Which of 14 crystals that contain hafnium has a band gap of 5.029 eV, to within 0.200 eV? Each candidate is calculated in turn with HSEsol in VASP. The geometries come from an earlier relaxation with r2SCAN+D3(BJ). For each candidate, the mean atomic mass is known in advance:

\begin{tabular}{lrr}
\hline
candidate & structure & mean atomic mass (u) \\
\hline
HfPtTe4 & P2/m & 147 \\
Hf2Sn2Se3S5 & Pm & 83 \\
ZrHf2TiSe6S2 & Cm & 86 \\
ZrHfCl8 & P2 & 55 \\
Hf2TeSeS2 & Pm & 105 \\
HfCl4 & P2/c & 64 \\
ZrHf2TiBr4N4 & Fmm2 & 73 \\
Zr2HfS6 & P-31m & 61 \\
HfPtSe4 & P2/m & 115 \\
ZrHf2S6 & P-31m & 71 \\
HfTiSe4 & P2/m & 90 \\
ZrHfSe3S & C2/m & 90 \\
Hf2TiSe3S3 & Cm & 82 \\
HfTiSe3S & C2/m & 83 \\
\hline
\end{tabular}

Among crystals that contain hafnium, a higher mean atomic mass has mostly gone with a smaller band gap in earlier results. The search uses this to pick the next candidate. The first candidate is ZrHf2TiSe6S2, with a band gap of 0.501 eV. Since this lies below the target, the next candidate is Zr2HfS6, with a lower mean atomic mass of 61 u. It gives 1.622 eV. As the result is too low, the search moves to a lower mean atomic mass, choosing ZrHfCl8 (55 u). This gives 4.835 eV. This is the crystal that matches 5.029 eV, so the search finishes here.